The density of FeBO3 (R-3c) is calculated at several values of strain along [0001] under uniaxial stress with PBEsol in VASP, until it reaches 4.306 g/cm³ to within 0.005 g/cm³. Runs can be carried out at -2, -1, 0, +1 and +2 %, and nowhere in between.

The search begins at +2 %, which gives 4.278 g/cm³.

At this stage the result is too low. It is known that stretching a crystal usually lowers its density, so the search moved to 0 %, which gave 4.329 g/cm³.

A straight line through the last two runs reaches the target at about +0.9 %. The nearest available setting is +1 %, which gives 4.303 g/cm³.

That is close enough to the target of 4.306 g/cm³, and the search stops after three runs.